**Target band gap within crystals of space group C2/m that contain silicon**

We want a crystal with a band gap of 0.856 eV, within 0.200 eV, from a list of 14 crystals of space group C2/m that contain silicon. Method: HSE06@PBE, program: GPAW 26.7.0, one candidate per run. The structures used here were relaxed with PBE first.

For guidance, the mean atomic mass of each candidate, already known:

```
candidate   mean atomic mass (u)
Si3CO8                      18.7
SiGeSn2O8                   38.8
In2Si2O7                    36.2
YAlSi2O7                    25.8
HfSiSn2O8                   47.7
Si4Ge                       37.0
ZrSiSn2O8                   40.4
Si                          28.1
Mg4ZrSiO8                   24.6
ZrSi3Ge2N8                  30.9
HfSi3O8                     32.6
Mg4SiSnO8                   26.6
Al2Ga2SiO8                  26.9
SiGe2                       57.8
```

Earlier work on crystals of space group C2/m that contain silicon suggests a rule of thumb: where the mean atomic mass is higher, the band gap is mostly smaller. We follow it here.

We started with HfSiSn2O8. Its band gap comes out at 3.896 eV.

The last result is above the target, so the search moves to a higher mean atomic mass. SiGe2, with 57.8 u, gives 0.982 eV.

So this crystal is the one the search was after. Done after two runs.